**Finding the share of Zn replaced by Cd that gives ZnSe (zinc blende) the wanted band gap**

I want to find the share of Zn replaced by Cd at which ZnSe (zinc blende) has a band gap of 0.676 eV, to within 0.050 eV. The runs use LDA in PySCF 2.15.1. All structures had first been relaxed using PBEsol. Runs are possible only at the following settings: 0, 25, 50, 75 and 100 %.

Starting at 25 %, the calculation gives 0.843 eV. That is too high. With one run it is not yet clear which way to go, so a second run is made at 0 %. It gives 1.104 eV. From the last two runs, a linear estimate gives 41 %. The closest setting available is 50 %, and it gives 0.579 eV. The target of 0.676 eV sits between the results for 25 % and 50 %, two neighbouring settings, and neither result is close enough. So the search stops here without a match. The closest run is 50 %, which gives 0.579 eV. A straight line between the two results would cross the target at about 41 %.

The runs described so far are listed below in the order in which they were done.

| share replaced (%) | band gap (eV) |
|---|---|
| 25 | 0.843 |
| 0 | 1.104 |
| 50 | 0.579 |